To find the crystal among 12 single layers that contain chlorine whose electron affinity is 4.609 eV, within 0.100 eV, the candidates were calculated one by one with GPAW at the r2SCAN level. Before these calculations, the structures of the crystals had been relaxed with a different method, PBEsol.

For each of the candidates, the band gap had already been calculated previously, and the values are listed below.

\begin{tabular}{lr}
\hline
candidate & band gap (eV) \\
\hline
CrCl3 & 2.643 \\
MgCdCl4 & 5.011 \\
TiCl3 & 0.339 \\
LuCl3 & 5.869 \\
CaCdCl4 & 4.883 \\
LiBiCl4 & 3.283 \\
MnPbI2Cl2 & 2.945 \\
NaBiCl4 & 3.211 \\
TiCdBr3Cl3 & 1.979 \\
ZnPbCl6 & 2.139 \\
TiCdCl6 & 2.402 \\
ZnGeCl6 & 3.059 \\
\hline
\end{tabular}

Previous results for single layers that contain chlorine reveal a tendency for a larger band gap to accompany a smaller electron affinity, and the candidates were chosen with this in mind.

The first calculation was done for TiCdCl6, and the result is 5.767 eV. The result is too high, which points to a larger band gap. The next candidate is therefore LiBiCl4, with a band gap of 3.283 eV, and it gives 4.388 eV. According to a straight line through the last two results, a band gap of about 3.142 eV should meet the target. The closest of the remaining crystals is NaBiCl4, with 3.211 eV, which gives 4.553 eV. This meets the target of 4.609 eV within the tolerance, so the search ends with this crystal after three runs.